Aim: find the pressure at which the volume per atom of Ba2LaRuO6 (R-3) reaches 15.384 Å³, within 0.030 Å³. Calculations with PBE in VASP answer this. The available settings are 0, 1.5, 3 and 4.5 GPa. No other setting can be run.

Start at 0 GPa. The run gives 15.926 Å³. Result so far: too high. From physics, pressure lowers the volume per atom. The search therefore continues with 3 GPa, which gives 15.554 Å³. From the last two runs, a straight line puts the target at about 4.4 GPa. At 4.5 GPa, the closest setting, the run gives 15.384 Å³. This is close enough. The search stops.